Matching a wanted band gap within crystals of two elements

The aim is to find which of 9 crystals of two elements has a band gap of 0.80 eV to within 0.20 eV. Candidates are taken one at a time and calculated with HSE06 in Quantum ESPRESSO 7.5. We took the structures as relaxed with rev-vdW-DF2 and did not relax them again.

The mean atomic mass is known beforehand for all candidates and is given in the following table.

| candidate | mean atomic mass (u) |
|---|---|
| SiC (P6_3/mmc) | 20 |
| BN (Fmm2) | 12 |
| BN (zinc blende) | 12 |
| AlN (P6_3/mmc) | 20 |
| HfS2 (P6_3/mmc) | 81 |
| SiC (P-6m2) | 20 |
| BN (P6_3/mmc) | 12 |
| AlP (P6_3/mmc) | 29 |
| BN (wurtzite) | 12 |

In crystals of two elements, as earlier results show, the band gap mostly decreases as the mean atomic mass becomes higher. This served as our guide in the search.

1. We start with BN (P6_3/mmc), which gives 4.78 eV.
2. Too high, so we move to a higher mean atomic mass. The candidate AlP has 29 u and gives 1.19 eV.
3. Since the value is too high, the next choice is HfS2, with a higher mean atomic mass of 81 u. Its result is 0.71 eV.

Since this crystal meets the target, we stop here.